In this exercise, the effective electron mass of 13 crystals that contain lanthanum is calculated one candidate at a time, using LDA in CP2K 2026.2, until one comes within 0.04 mₑ of 0.19 mₑ.

Earlier calculations give the band gap of each candidate, as listed in the table below.

| candidate | structure | band gap (eV) |
|---|---|---|
| LaYI6 | R3 | 2.55 |
| KLaTe2 | R-3m | 1.24 |
| NaLaTe2 | R-3m | 1.16 |
| LaAl2BiO6 | R32 | 2.47 |
| CaLa2TiO6 | P2_1/c | 3.33 |
| La2CdS4 | spinel | 0.73 |
| KLaTi2O6 | I-42m | 1.89 |
| LaYTe3 | P3m1 | 0.49 |
| La2SnPbO6 | R-3 | 2.07 |
| LaSF | P4/nmm | 1.15 |
| KLaTi2O6 | P4/mmm | 1.76 |
| CaLaScO4 | I4mm | 2.02 |
| LaAl2BiO6 | P4/nbm | 2.76 |

Earlier results for crystals that contain lanthanum show that those with a larger band gap mostly have a larger effective electron mass, and we use this to guide the choice. We start with KLaTe2. Its effective electron mass is calculated to be 0.41 mₑ. The result is above the target, so we move to a crystal with a smaller band gap. We choose La2CdS4 (0.73 eV), which gives 0.20 mₑ. This crystal meets the requirement, so no further candidates need to be checked.